A mean nearest-neighbour distance of 2.830 Å, to within 0.040 Å, is sought among 16 crystals that contain arsenic. Each candidate in turn is calculated with PBEsol in VASP 6.6.1.

The table below gives the known mean atomic mass of each candidate.

| candidate | mean atomic mass (u) |
|---|---|
| Nb2AsP (P-6m2) | 73 |
| La4AsN3 (Pm-3m) | 84 |
| InAs (NiAs type) | 95 |
| K4AgAuAs2 (C2/m) | 76 |
| BiAsS4 (I4_1/a) | 69 |
| Ca4AsPO (P4/mmm) | 40 |
| BaSrAsI (R3m) | 107 |
| Lu2VAsO8 (I-4m2) | 50 |
| Ga5InAs4N2 (Pm) | 66 |
| Al6GaInAs8 (Imm2) | 59 |
| Zr3As (P6_3/mmc) | 87 |
| AlGaIn2AsN3 (P3m1) | 55 |
| Ga5InAs5N (P3m1) | 71 |
| Al3BAsP3 (Pmm2) | 32 |
| Mg3AsP (P-42m) | 36 |
| KHgAs3O6 (R3) | 51 |

The choice is guided by earlier results for crystals that contain arsenic: within that group, those with a higher mean atomic mass mostly show a larger mean nearest-neighbour distance.

The first candidate is Mg3AsP, with a mean nearest-neighbour distance of 2.611 Å.

That falls short, so the next candidate is Lu2VAsO8, with a higher mean atomic mass of 50 u. The calculation gives 1.798 Å.

With Lu2VAsO8 the result moves the wrong way, so the mean atomic mass is only a rough guide. The search continues from here. Since the result falls short of the target, InAs is chosen next for its higher mean atomic mass of 95 u. Its value is 2.843 Å.

This crystal matches the target within the tolerance and is the one sought.